Question: which of the 12 crystals that contain magnesium has a shear modulus of 136.04 GPa, within 2.00 GPa? The shear modulus is calculated with PBE in GPAW 26.7.0, one candidate at a time.

The volume per atom of each candidate is known from earlier calculations:

| candidate | volume per atom (Å³) |
|---|---|
| CaMgTe4 (P2_1/c) | 32.95 |
| MgO (zinc blende) | 12.28 |
| LiMgPd2 (Heusler) | 14.90 |
| MgSe (zinc blende) | 26.88 |
| CaMgRh4O8 (F-43m) | 12.29 |
| CeMg (CsCl type) | 28.39 |
| MgCd3S4 (P3m1) | 25.18 |
| BaMgTe4 (P2_1/c) | 36.34 |
| MgCdSeS (Pmm2) | 26.23 |
| MgSiO3 (R3c) | 8.71 |
| MgSnN2 (P3m1) | 14.39 |
| Mg3ZnO4 (P3m1) | 12.27 |

Among crystals that contain magnesium, a larger volume per atom has mostly gone with a lower shear modulus in earlier results. The choice of candidate follows this trend.

1. Run 1, CaMgTe4: 14.67 GPa.
2. Since the last result is too low, the next candidate has a smaller volume per atom: MgSiO3, at 8.71 Å³, giving 136.52 GPa.

The result matches the target 136.04 GPa, so this is the crystal looked for. The search stops after two runs.